**Tuning PbTe (rock salt) to a chosen density by varying the biaxial strain in the (001) plane**

Our aim is a density of 8.74 g/cm³ for PbTe (rock salt), within 0.02 g/cm³. The setting to vary is the biaxial strain in the (001) plane, and each run is an LDA calculation in CP2K 2026.2. Runs can be done at -1, -0.5, 0, +0.5 and +1 %, but not at any setting in between or beyond.

At +0.5 %, the first result is 8.58 g/cm³. The value we have is too low, and we know that stretching a crystal usually lowers its density. That points us to 0 %. This run gives 8.67 g/cm³. A straight line through the last two runs reaches the target at about -0.39 %. The nearest available setting is -0.5 %, which gives 8.75 g/cm³. That is close enough to the target of 8.74 g/cm³, so the search ends after three runs.